# The biaxial strain in the (010) plane that brings Li4TeO5 (P-1) to the wanted band gap

I search for the biaxial strain in the (010) plane that gives Li4TeO5 (P-1) a band gap of 3.029 eV, within 0.008 eV. The runs use PBEsol in VASP. Keep in mind that the setup allows -4.5, -3, -1.5 and 0 % and nothing else.

At 0 %, the first run comes out at 2.866 eV. A value below the target came from the very first run, which used an extreme setting. Only the settings on the opposite side are left, and −1.5 % is tried next, giving 2.932 eV. The linear estimate from the last two runs puts the target at about −3.7 %. At −3 %, the closest setting I can use, the value is 2.986 eV. From the last two runs, a linear estimate gives about −4.2 %. The nearest available setting is −4.5 %, and there I get 3.031 eV. It falls within the tolerance, which ends the search after four runs.